### Setting the mean nearest-neighbour distance of ZrHf2TiSi4 (Pm) by varying the shear strain between [010] and [001]

The aim here is to find the shear strain between [010] and [001] at which the mean nearest-neighbour distance of ZrHf2TiSi4 (Pm) comes to 2.537 Å, within 0.001 Å. Each step is a PET-MAD-S 1.6 calculation run in UPET. Calculations are available only at 0, +0.75, +1.5 and +2.25 %, so the answer has to be one of these settings.

The search opens with a run at 0 %, which gives 2.543 Å.

The first run used a setting at the end of the available range, and its result was too high. Only settings on one side therefore remain, and the next to try is +0.75 %, which gives 2.539 Å.

Still short of the target, we push on to +1.5 %, where the result is 2.533 Å.

So the search ends without a match. Between +0.75 % and +1.5 % the result passes through 2.537 Å, but neither setting lands within the tolerance. The nearer is +0.75 % (2.539 Å). Interpolating linearly, the target would be met at about +1.00 %.